## Screening crystals that contain selenium for a target minimum direct gap

Target: a minimum direct gap of 0.812 eV, within 0.080 eV, among 11 crystals that contain selenium. Candidates are calculated one at a time with LDA in FLEUR. The calculations use structures relaxed earlier with r2SCAN+D3(BJ).

For each candidate the mean atomic mass is known in advance:

```
candidate   structure  mean atomic mass (u)
BeSe         wurtzite                  44.0
HfSeS            C2/m                  96.5
Sn2Se3S          P3m1                  84.4
La2SeCl2F2       R-3m                  66.5
Mo2SeS3        P2_1/m                  61.2
Al2TeSe         P-3m1                  65.1
HgPbSe2           R3m                 141.4
Sn2SeS3            Cm                  68.8
BiSbTeSe2         R3m                 123.3
SeI2           rutile                 110.9
ZrSn3Se4S4      P-3m1                  74.3
```

Among crystals that contain selenium, a higher mean atomic mass mostly goes with a smaller minimum direct gap, according to earlier results. The search uses this.

BiSbTeSe2 is calculated first: 0.457 eV.

The value is too low. SeI2, with a lower mean atomic mass of 110.9 u, comes next and gives 0.815 eV.

This crystal satisfies the search for 0.812 eV. Total: two runs.